Matching a wanted band gap within a set of crystals that contain oxygen

Which of 13 crystals that contain oxygen has a band gap of 4.45 eV, within 0.20 eV? We calculate the band gap one candidate at a time with optB88-vdW in VASP. The geometries were taken from an earlier relaxation with PBE+D3(BJ).

For each candidate, the mean atomic mass is known in advance:

| candidate | mean atomic mass (u) |
|---|---|
| CuSnO2 (P4mm) | 54 |
| ZnSnO2 (P4mm) | 54 |
| MgSnO2 (P4mm) | 44 |
| Mg4H2O5 (P-3m1) | 16 |
| ZnO (rock salt) | 41 |
| CdGeBr2O2 (Pmm2) | 63 |
| HfTiO4 (P-3m1) | 48 |
| W2Se3O3 (Cmm2) | 82 |
| LiH3CO3 (Pna2_1) | 9 |
| CoO2 (CdI2 type) | 30 |
| SI2O6 (C2/c) | 42 |
| CdO (rock salt) | 64 |
| As4S3O3 (C2) | 44 |

For crystals that contain oxygen, earlier results show that the band gap is mostly smaller where the mean atomic mass is higher. We let this guide the search.

The first candidate is SI2O6, with a band gap of 1.85 eV. Because the result is too low, LiH3CO3 is calculated next. Its mean atomic mass of 9 u is lower, and it yields 5.24 eV. From the last two results, a linear estimate places the target at a mean atomic mass of about 17 u. Among the candidates left, Mg4H2O5 with 16 u is nearest. It gives 4.52 eV. This crystal meets the target, and the search ends after three runs.